Our goal is a maximum zone-centre phonon frequency without LO shift of 186 cm⁻¹ for NaYAsBr (P4/mmm), within 2 cm⁻¹, and the setting we can change is the biaxial strain in the (001) plane. We find it by running PBEsol calculations in VASP 6.6.1. The settings available to us are limited to -3, -2, -1 and 0 %, so the search has to stay within these values.

To start, we run the calculation at −2 %. It gives 212 cm⁻¹. We are too high so far. A single run does not show which way to go, so a second run at 0 % is needed. It gives 187 cm⁻¹. That result lies within the tolerance, and we can stop here. The search took two runs.